This search looks for the biaxial strain in the (010) plane that brings the volume per atom of W3MoTe8 (Imm2) to 25.23 Å³. A deviation of up to 0.08 Å³ is accepted. All runs use rev-vdW-DF2 in VASP. Calculations could be carried out at -2, -1, 0, +1 and +2 % and at no other settings.

The first run, at 0 %, gives 25.44 Å³.
The result so far is too high. It is known that stretching a crystal usually gives it more volume. The next run therefore uses -2 %. It gives 24.68 Å³.
Fitting a straight line to the last two runs points to about -0.6 %. We take -1 % as the nearest option. The result is 25.06 Å³.
Between -1 % and 0 % there is no further setting to try. The target of 25.23 Å³ falls between their results, yet neither is close enough. Of the two, -1 % comes closest with 25.06 Å³. A straight line through both results crosses the target at roughly -0.6 %.